For Hf2Ta3C5 (R-3m), the biaxial strain in the (0001) plane giving an in-plane stress of -5.405 GPa within 1.000 GPa is located with SevenNet-l3i5 calculations in SevenNet. Computations were restricted to -2, -1, +1 and +2 %.

We start at +2 %, which gives 9.551 GPa. The result is too high. It is known that more stretching needs more tensile stress, which points to -1 %. The run at -1 % gives -5.113 GPa. This meets the target within tolerance, which ends the search.